The question here is at which strain along [1-100] under uniaxial stress the volume per atom of Al2GaIn2Sb5 (R3m) reaches 32.24 Å³, within 0.01 Å³. Calculations with PBE+D3 in SIESTA are used to answer it. Calculations are available only at the following settings: -0.5, 0, +0.5 and +1 %.

The first run, at 0 %, gives 32.31 Å³. With the result too high, we can rely on a simple physical fact: stretching a crystal usually gives it more volume. The setting that this suggests next is −0.5 %, and it gives 32.24 Å³. The result lies within the tolerance of the target value, so no further runs are needed.